# Picking out a crystal of wanted band gap from crystals that contain nitrogen

Among 12 crystals that contain nitrogen, we look for a band gap of 0.998 eV within 0.090 eV. Candidates are run one after another with optB88-vdW in CP2K. Prior to these calculations, each structure was relaxed using PBEsol. For guidance, the known mean atomic mass of every candidate is listed here.

| candidate | mean atomic mass (u) |
|---|---|
| Zr3Hf2N5 (C2/m) | 70.1 |
| Zr3NbN4 (Cmmm) | 52.8 |
| Al6P5N (P31m) | 27.6 |
| Y3Al2GaN6 (P3m1) | 39.5 |
| Sc3Al2BN6 (Cm) | 23.6 |
| Ti5C2N3 (C2/m) | 30.5 |
| B6AsP2N3 (Cm) | 20.3 |
| As3N5 (Imm2) | 36.9 |
| YScInN3 (P3m1) | 48.5 |
| HfVSiN (R3m) | 67.9 |
| MgSiN2 (R3m) | 20.1 |
| NaLi2Sc3N3Cl3 (Cm) | 26.7 |

For crystals that contain nitrogen, earlier results mostly pair a higher mean atomic mass with a smaller band gap. Candidates are picked with this in mind.

1. A first run on NaLi2Sc3N3Cl3 yields 3.499 eV.
2. The value lies above the target. Next is HfVSiN, whose mean atomic mass of 67.9 u is higher, and it gives 0.000 eV.
3. A straight line through the last two results puts the target at a mean atomic mass of about 56.1 u. Of the candidates left, Zr3NbN4 comes nearest with 52.8 u, and it gives 0.000 eV.
4. With the result too low, we turn to As3N5, which has a lower mean atomic mass (36.9 u). Result: 1.028 eV.

Here the search ends, since this is the crystal that was looked for.